### Determination of the biaxial strain in the (0001) plane that yields a prescribed maximum zone-centre phonon frequency without LO shift in ScInN2 (P3m1)

A sequence of runs with PBEsol in VASP 6.6.1 is carried out to identify the biaxial strain in the (0001) plane at which the maximum zone-centre phonon frequency without LO shift of ScInN2 (P3m1) equals 563 cm⁻¹ within 2 cm⁻¹. The settings considered here are restricted to -1.5, -0.75, 0, +0.75 and +1.5 %.

The first run, at +1.5 %, yields 545 cm⁻¹. The first calculation used the setting at one end of the range and gave a value below the target. The search was accordingly restricted to the remaining side, where +0.75 % yielded 553 cm⁻¹. A linear estimate from the last two runs places the target near −0.19 %. The closest setting available is 0 %, and it yields 560 cm⁻¹. Although the value moved toward the target, it did not reach it, and the search is continued at −0.75 %, which gives 568 cm⁻¹. The search therefore ends without a suitable setting. Although 563 cm⁻¹ is bracketed by the results for −0.75 % and 0 %, neither is close enough. 0 % comes nearest, giving 560 cm⁻¹. By linear interpolation, the target would be reached at about −0.28 %.